### PbSe (rock salt): setting the maximum zone-centre vibration frequency through the choice of share of Se replaced by S

The question is at which share of Se replaced by S the maximum zone-centre vibration frequency of PbSe (rock salt) reaches 104.96 cm⁻¹, within 1.00 cm⁻¹. I approached it with PBEsol calculations in VASP. It should be said that the calculations are restricted to 0, 25, 50, 75 and 100 %.

At 0 %, the calculation gives 91.69 cm⁻¹. With the first run at the end of the available range giving a value that is too low, all remaining settings lie on one side of it. Of these, 50 % is tried next and gives 104.52 cm⁻¹. The result is within the tolerance, which ends the search after two runs.